Here 8 single layers are screened for an electron affinity of 5.27 eV, with a tolerance of 0.08 eV, by calculating one candidate after the other with revPBE in GPAW. The crystal structures were relaxed beforehand with PBE+D3(BJ).

Earlier calculations already give the band gap for every candidate, as listed here:

```
candidate  band gap (eV)
WMoSe4             1.517
MoS2               1.770
WSe2               1.653
ZrSeS              0.849
ZrSnS4             0.233
Hf2TiSnS8          0.603
ZrHf3S8            1.196
HfTiN2Cl2          1.063
```

Earlier results for single layers show that those with a larger band gap mostly have a smaller electron affinity, which helps guide the choice of the next candidate. Starting with WMoSe4, the calculation gives 3.56 eV. As the result lies below the target, the search continues with Hf2TiSnS8, where the band gap is smaller at 0.603 eV, and obtains 5.64 eV. The last two results, joined by a straight line, suggest a band gap of about 0.766 eV. That makes ZrSeS the next choice, with 0.849 eV, and it returns 5.55 eV. Being too high, this calls for a candidate with a band gap that is larger. HfTiN2Cl2, at 1.063 eV, gives 5.26 eV. This is the one we were after, which ends the search after four runs.